We search 8 crystals that contain nitrogen for a shortest interatomic distance of 2.134 Å. The tolerance is 0.010 Å. Candidates are calculated one after the other with PBEsol in the unnamed code. We already know the mean atomic mass of all candidates. The table shows it.

| candidate | structure | mean atomic mass (u) |
|---|---|---|
| TiN | rock salt | 31 |
| Ta2N | P-31m | 125 |
| Cu3N | Pm-3m | 51 |
| V2N | P-31m | 39 |
| YTaN3 | R3c | 62 |
| VN | zinc blende | 32 |
| MoN | rock salt | 55 |
| Nb2N | P-31m | 67 |

In earlier results for crystals that contain nitrogen, a larger shortest interatomic distance mostly comes with a higher mean atomic mass. Candidates are chosen with this in mind. First, TiN: the shortest interatomic distance is 2.102 Å. Since the value is too low, we try V2N. Its mean atomic mass of 39 u is higher. The result is 1.970 Å. For V2N, the value went the wrong way. The mean atomic mass alone does not decide the result. We continue. Since the value is too low, we try YTaN3. Its mean atomic mass of 62 u is higher. The result is 1.999 Å. Below the target, the search moves to a higher mean atomic mass and takes Ta2N (125 u). This gives 2.133 Å. This is the crystal sought. In total, four runs were made.